For Mg3Zn2O5 (R-3m), the pressure was sought at which the lattice parameter a equals 3.006 Å to within 0.002 Å, using Quantum ESPRESSO with PBE. Of all conceivable settings, runs are possible only at 0, 2, 4 and 8 GPa.

Starting at 0 GPa gave 3.031 Å. It is known that pressure usually shortens the lattice parameters. Because the current value is too high, 4 GPa was chosen next, and it yielded 3.006 Å. The target of 3.006 Å is thereby met within the tolerance, and the search was stopped.